For AgPS3 (C2/m), the aim is a band gap of 1.50 eV, within 0.01 eV. The question is what thickness of a film with (110) faces gets there, and PBE calculations in VASP answer it. Not every setting is open to calculation. Runs can be carried out at 5.7, 11.3, 17 and 22.6 Å only.

To begin with, a calculation at 17 Å yields 1.43 eV. This lies below the target. A second run at 22.6 Å is needed to find the direction, and it gives 1.38 eV. The last step went the wrong way, so the next run is on the other side, at 5.7 Å. It gives 1.54 eV. The runs at 5.7 Å and 17 Å enclose the target, so the search moves to 11.3 Å, between them, where the value is 1.49 eV. With that, the target of 1.50 eV is met within the tolerance after four runs.

The table that follows gathers every run in this search, from first to last.

<table>
<tr><th>thickness (Å)</th><th>band gap (eV)</th></tr>
<tr><td>17</td><td>1.43</td></tr>
<tr><td>22.6</td><td>1.38</td></tr>
<tr><td>5.7</td><td>1.54</td></tr>
<tr><td>11.3</td><td>1.49</td></tr>
</table>